The lattice parameter c of YAlO3 (R32) should come to 14.164 Å, within 0.020 Å. The question is which share of O replaced by N achieves this. Runs with SevenNet-0 in SevenNet are used to find out. Settings are fixed in advance. They are 0, 2.38, 4.17 and 16.67 %, and runs are possible at these only.

The first run is at 2.38 %. It gives 14.133 Å. The value is too low. With only one run, the right direction is unclear. The second run, at 0 %, gives 14.090 Å.

The last two runs define a straight line. It meets the target near 4.1 %. The run is made at 4.17 %, the nearest setting, and gives 14.177 Å. That is close enough to 14.164 Å. No further runs are needed.